### The density of FePt3 (P4/mmm) and the biaxial strain in the (001) plane needed to reach a given value

We now ask at which biaxial strain in the (001) plane the density of FePt3 (P4/mmm) reaches 17.804 g/cm³, to within 0.010 g/cm³, and we answer this with calculations using SevenNet-l3i5 in SevenNet. We should keep in mind that runs are possible only at 0, +0.5, +1 and +1.5 %.

We begin at 0 %, where the calculation yields 17.991 g/cm³. So far the result is too high. Physics tells us that stretching a crystal usually lowers its density, and following that hint we move to +1 %, where the value comes out at 17.859 g/cm³. A linear estimate from the last two runs places the target near +1.42 %. The nearest setting we can use is +1.5 %, and there the calculation gives 17.799 g/cm³. This meets the target of 17.804 g/cm³ within the tolerance, which brings the search to an end.